Target: minimum direct gap of 1.447 eV (tolerance 0.050 eV). Candidates: 13 crystals of space group R3m that contain germanium. Method: r2SCAN+rVV10, the unnamed code, one candidate per run. Known values of mean atomic mass for all candidates:

| candidate | mean atomic mass (u) |
|---|---|
| Si6GeC7 | 23.2 |
| GeTe | 100.1 |
| GeSb2S4 | 63.5 |
| Si4Ge | 37.0 |
| Sc2GeS4 | 41.5 |
| GeBiSbTe4 | 130.5 |
| Ge4SnTe4Se | 99.9 |
| Si3Ge | 39.2 |
| GeSb2Te4 | 118.1 |
| Sc2GeSe4 | 68.3 |
| Ge2BiSbTe5 | 123.8 |
| GeSb2Se4 | 90.3 |
| GeBiSbS4 | 75.9 |

For crystals of space group R3m that contain germanium, earlier results indicate that the minimum direct gap is mostly smaller where the mean atomic mass is higher. Candidates are selected accordingly. The first candidate is GeTe. Its minimum direct gap is 0.717 eV. Since the value is below the target, Sc2GeSe4 is chosen for its lower mean atomic mass (68.3 u). Result: 0.910 eV. The value is too low. Sc2GeS4, whose mean atomic mass is lower at 41.5 u, is calculated next and gives 1.117 eV. Too low. Next candidate with a lower mean atomic mass: Si6GeC7 (23.2 u), result 3.486 eV. Fitting a straight line to the last two points gives a mean atomic mass of about 39.0 u. Si3Ge, at 39.2 u, is the nearest match left. It yields 1.454 eV. The result matches 1.447 eV, so this crystal is the one sought. The search ends after five runs.